In this example we want to find the biaxial strain in the (100) plane at which the mean nearest-neighbour distance of In3SbAsP (Cm) comes to 2.6229 Å, within 0.0020 Å. We answer this with calculations using PBEsol in VASP. Only -1.2, 0, +1.2 and +2.4 % are available as settings for the runs, and any answer must be chosen from among them.

To get started, we calculate at 0 % and obtain 2.6107 Å. Since the result so far is too low and since stretching a crystal usually moves its atoms apart, the sensible next step is +2.4 %. Running it gives 2.6351 Å. The last two runs define a straight line that crosses the target at around +1.2 %. At +1.2 %, the closest setting to that, the result is 2.6229 Å. The result lies within the tolerance, which means the search is finished. Reaching 2.6229 Å took three runs.